### Which of the films that contain selenium has the wanted band gap

The task is to find, among 10 films that contain selenium, a crystal whose band gap is 2.191 eV within 0.100 eV. Calculations with HSE06 in the unnamed code treat one candidate after another.

Previous calculations supply the following values of mean nearest-neighbour distance:

| candidate | crystal structure | film | mean nearest-neighbour distance (Å) |
|---|---|---|---|
| Ag2SnTe2Se(010) | Cmc2_1 | 20.1 Å | 2.683 |
| HfCu2Se3(110) | C2/m | 3.7 Å | 2.372 |
| Mg2CdSeS2(100) | Cmc2_1 | 18.5 Å | 2.457 |
| GaCdSbSe(11-20) | R3m | 10.8 Å | 2.544 |
| CdSn4Se5(100) | I4/m | 9.3 Å | 2.733 |
| ZnSe(11-20) | R3m | 4.0 Å | 2.381 |
| Mg2Zn2HgSe5(100) | I-4m2 | 8.3 Å | 2.475 |
| Zn4CdTe4Se(100) | Imm2 | 8.6 Å | 2.561 |
| In2CuAgTe2Se2(100) | C2 | 15.2 Å | 2.563 |
| Pb7Se2S5(100) | C2/m | 8.2 Å | 2.734 |

Previous work on films that contain selenium shows that their mean nearest-neighbour distances and band gaps mostly move in opposite directions, which guides the selection.

Starting with Mg2CdSeS2(100), we obtain a band gap of 3.497 eV. The result is above the target. We turn to Ag2SnTe2Se(010), whose mean nearest-neighbour distance is larger at 2.683 Å, and obtain 0.869 eV. The last two results, joined by a straight line, reach the target at a mean nearest-neighbour distance of about 2.569 Å. Next comes In2CuAgTe2Se2(100), the closest left at 2.563 Å, which gives 1.399 eV. The last value is too low. A smaller mean nearest-neighbour distance points to Mg2Zn2HgSe5(100), at 2.475 Å, which gives 2.232 eV. This crystal is therefore the one sought, and the search ends after four runs.